Tuning the volume per atom of ReCl6 (R-3) by strain along [0001] under uniaxial stress

Calculations with r2SCAN+rVV10 in VASP 6.6.1 are used to find the strain along [0001] under uniaxial stress at which the volume per atom of ReCl6 (R-3) comes to 23.281 Å³, to within 0.020 Å³. Calculations are available only at -3, -2, -1 and 0 %.

At 0 %, the starting point, the calculation gives 23.550 Å³.

Because stretching a crystal usually gives it more volume, a value that is too high points to −1 % as the next setting. This run gives 23.404 Å³.

The last two results, joined by a straight line, point to about −1.8 %. The nearest available setting is used, at −2 %, and gives 23.269 Å³.

This is within the tolerance of the target, and the search ends here.